The aim was to find the biaxial strain in its plane for which the band gap of TiF3 (single layer) equals 2.729 eV within 0.007 eV. All runs used HSEsol in VASP 6.6.1. These calculations were performed on structures relaxed earlier with r2SCAN. Calculations are available only at the following settings: -2, -1, 0, +1 and +2 %.

An initial calculation at -2 % yields 2.843 eV. A value above the target at the limiting setting restricted the search to the settings on the opposite side. Accordingly, 0 % was chosen for the second run, and it gave 2.773 eV. The straight line through the last two points meets the target at roughly +1.3 %. We therefore ran +1 %, the nearest available setting, and obtained 2.732 eV. The tolerance is thus satisfied, and the search terminates after three runs.

For reference, all calculations are collected below in the sequence in which they were carried out.

| strain (%) | band gap (eV) |
|---|---|
| -2 | 2.843 |
| 0 | 2.773 |
| 1 | 2.732 |